For CsPbBr2Cl (P4/mmm), I searched for the biaxial strain in the (110) plane that brings the band gap to 0.96 eV ± 0.01 eV. All runs used LDA in VASP. I can only run calculations at the following settings: -2, -1, 0, +1 and +2 %.

The first run, at 0 %, gave 1.19 eV. The value is above the target. To find the direction, I tried +1 %, which gave 1.22 eV.

That moved away from the target. I turned to the other side and tried -1 %, which gave 1.08 eV. A straight line through the last two runs reaches the target at about -2.7 %. The nearest available setting is -2 %, which gave 0.96 eV. The result lies within the tolerance of the target, so no further runs are needed.